The question is which of 10 crystals that contain indium has an elastic constant C11 of 90.76 GPa, within 8.00 GPa. I calculated candidates one at a time using MACE-MPA-0+D3(BJ) in MACE. For each candidate, the formation energy from earlier calculations is as follows.

| candidate | formation energy (eV/atom) |
|---|---|
| In5SbAs4 (R3m) | -0.1391 |
| Ga2InCuO4 (P-6m2) | -1.5509 |
| YInO3 (R32) | -2.7515 |
| In5SbAs2P2 (R3m) | -0.1277 |
| ScInO3 (R3c) | -2.7594 |
| LiInO2 (R-3m) | -1.9409 |
| ScInCdO4 (R3m) | -2.2652 |
| Y2Al2InN5 (R3m) | -1.0654 |
| AlInAg2O4 (P-6m2) | -1.5899 |
| GaIn3As2P2 (P-4m2) | -0.2112 |

The choice follows a trend seen earlier among crystals that contain indium, where a higher formation energy mostly goes with a lower elastic constant C11.

For AlInAg2O4, the first one I calculated, the elastic constant C11 is 200.47 GPa. Above the target, so I went to a higher formation energy. In5SbAs4 (-0.1391 eV/atom) gives 84.47 GPa. This is the crystal I was looking for, so the search ends here.